### Silver-doped crystals: selection by substitution energy

Search among 13 silver-doped crystals for a substitution energy of 8.8 eV (tolerance 0.4 eV). Each candidate run separately, MACE-MPA-0 in MACE.

Known values of distance to the site's neighbours from previous calculations, per candidate:

```
candidate,crystal structure,defect,mean distance to neighbours (Å)
Al2O3,R-3c,"Ag-doped, cell of 70 atoms",2.1782
TlCu2Te2,I4/mmm,"Ag-doped, cell of 25 atoms",2.8715
PtIr3,Cmmm,"Ag-doped, cell of 32 atoms",2.7519
Fe3Ni,Fm-3m,"Ag-doped, cell of 32 atoms",2.5779
SiO2,P4_2/mnm,"Ag-doped, cell of 24 atoms",2.0062
Al,fcc,"Ag-doped, cell of 36 atoms",2.8742
Al2CdTe4,I4_1/amd,"Ag-doped, cell of 28 atoms",2.7769
Y2MgC2,P-6m2,"Ag-doped, cell of 35 atoms",2.3516
CoNi4Si10,Immm,"Ag-doped, cell of 30 atoms",2.5552
Pb6Te2SeS3,P2/m,"Ag-doped, cell of 24 atoms",3.1861
CdSiAs2,I-42d,"Ag-doped, cell of 32 atoms",2.5941
TiPt3,Cu3Au type,"Ag-doped, cell of 32 atoms",2.8042
Cu2ZnSnSe4,I-42m,"Ag-doped, cell of 32 atoms",2.6194
```

For silver-doped crystals, earlier results give a trend: where the distance to the site's neighbours is larger, the substitution energy is mostly lower. The choice of candidates follows this.

Ag-doped CoNi4Si10 first. Result 3.5 eV. Below target, so smaller distance to the site's neighbours next: Ag-doped SiO2, distance to the site's neighbours 2.0062 Å, gives 10.3 eV. Linear estimate: distance to the site's neighbours about 2.1273 Å. Closest remaining candidate Ag-doped Al2O3 (2.1782 Å): 9.0 eV. That meets the target of 8.8 eV, so this crystal is the one looked for. Stopped after three runs.